# The minimum direct gap across crystals that contain indium and the search for a match

We searched 14 crystals that contain indium for a minimum direct gap of 0.745 eV (within 0.100 eV). The minimum direct gap of each candidate was computed in turn with r2SCAN in VASP 6.6.1. All structures were taken from an earlier relaxation with PBE.

For guidance we list the known mean atomic mass of each candidate:

```
candidate            mean atomic mass (u)
Ga3InO6 (R3)                           42
Ga2In3P5 (I-4m2)                       64
InCu7O4 (P2/m)                         52
GaIn3P4 (Cm)                           67
Sc2GaInN4 (P2/m)                       41
Sc2GaInO6 (R3)                         37
Sc3AlIn2N6 (P3m1)                      40
Hf2In2O7 (C2/m)                        64
InAgMo2O8 (I-4)                        45
Cs2InBiBrCl5 (I4mm)                    85
LaIn3B4O12 (R32)                       36
NbInO4 (Cmmm)                          45
AlIn2N3 (I-4m2)                        50
GaInBN3 (Cm)                           40
```

In earlier results for crystals that contain indium, candidates with a higher mean atomic mass mostly had a smaller minimum direct gap, so we let the mean atomic mass steer the search. Calculating InAgMo2O8 first, we find a minimum direct gap of 1.117 eV. Being above the target, this calls for a candidate with a higher mean atomic mass. AlIn2N3, at 50 u, gives 0.769 eV. This is close enough to 0.745 eV to satisfy the tolerance, and we take this crystal as the result.